The aim is to find the strain along [111] under uniaxial stress at which the band gap of GaN (zinc blende) reaches 2.681 eV, within 0.009 eV. This is determined by calculations with HSE06@PBE in GPAW 26.7.0. Prior to these calculations, all structures were relaxed with PBE. Runs can be carried out at 0, +0.75, +1.5 and +2.25 % only.

The first run, at 0 %, gives 2.743 eV. At the extreme setting used first, the computed value is too high. The remaining settings lie on a single side, and +0.75 % is taken next. It gives 2.685 eV. This value agrees with the target of 2.681 eV within the tolerance, so no further run is required.